At which pressure does the maximum atomic spin moment of Mn4FeCo4Ni4Cu3 (I4mm) come to 3.236 μB, within 0.006 μB? Calculations with r2SCAN in the unnamed code answer this. All structures were first relaxed with PBE, and these relaxed structures were used here. No values are stored for settings other than 0, 2.5, 5 and 10 GPa.

At 0 GPa, the starting run gives 3.360 μB. Starting from an end of the range produced a value that was too high, so all remaining candidates lie on one side. Next in line is 5 GPa, with a result of 3.295 μB. Following a straight line through the last two points, the target should be reached near 9.5 GPa. At 10 GPa, the closest available setting, the result is 3.239 μB. With the target of 3.236 μB met within the tolerance, the search ends.